Which pressure puts the lattice parameter a of Ti2Al5Co (P4/mmm) at 5.539 Å, within 0.003 Å? Calculations with PET-OMat-S in UPET settle it. Runs are only available at 0, 1.5, 3 and 4.5 GPa.

The first run, at 0 GPa, gives 5.561 Å. Pressure usually shortens the lattice parameters. With the current value too high, that points to 3 GPa, and the run there gives 5.516 Å. Drawing a straight line through the last two results gives about 1.5 GPa. At 1.5 GPa, the closest setting, the result is 5.538 Å. Close enough to 5.539 Å, so that ends the search after three runs.

Every run above is in the table below, in the order it was made.

```
pressure (GPa)  a (Å)
0               5.561
3               5.516
1.5             5.538
```